The question is at which pressure the density of MoSeS (P-6m2) reaches 6.28 g/cm³, within 0.02 g/cm³. We answer it with PBE+D3(BJ) calculations in VASP 6.6.1. Runs exist for 0, 1, 2 and 3 GPa. Those are the only settings we can pick from.

Our first setting is 0 GPa, and it gives 6.21 g/cm³.

The value so far is too low. We know that pressure raises the density, so the next setting should lie on the side that corrects this. That points to 1 GPa, which gives 6.33 g/cm³.

Neither 0 GPa nor 1 GPa gives a result within the tolerance of the goal, even though 6.28 g/cm³ lies between them and they are neighbours. The closer one is 1 GPa, which gives 6.33 g/cm³. Interpolating linearly between the two results, we would expect to reach the target at about 0.6 GPa.